Here, 16 crystals of space group F-43m are candidates, and the task is to find one whose formation energy is -1.605 eV/atom, within 0.060 eV/atom. Formation energy is calculated for each in turn with PBEsol in the unnamed plane-wave code. Each candidate's mean atomic mass is known beforehand and shown in the table below.

```
candidate	mean atomic mass (u)
In5CuSe8	90.7
NbWMo2	117.2
Na4WMoO8	35.7
InCu4Pd	79.2
NbRuMo2	96.5
Al5CuSe8	59.3
Ta4GaTe4Se4	124.6
SiSn6O8	57.9
TaAlWMo	121.9
Ga5CuSe8	74.6
LiMgAuSn	86.7
LiInAuSn	109.4
TiAgPtRu	113.0
ZrNi4Cu	64.9
LiHf4CuS8	74.4
TiCu4Ag	68.3
```

For crystals of space group F-43m, earlier results indicate that the formation energy is mostly higher where the mean atomic mass is higher, which informs the choice of candidate.

The search begins with Ga5CuSe8, which gives -0.440 eV/atom. Since the result is too high, Na4WMoO8 is chosen for its lower mean atomic mass (35.7 u). It gives -2.129 eV/atom. The last two results, joined by a straight line, suggest a mean atomic mass near 47.8 u. Next is SiSn6O8 (57.9 u), the closest remaining, with -1.615 eV/atom. This matches the target of -1.605 eV/atom within the tolerance, and after three runs the crystal sought has been found.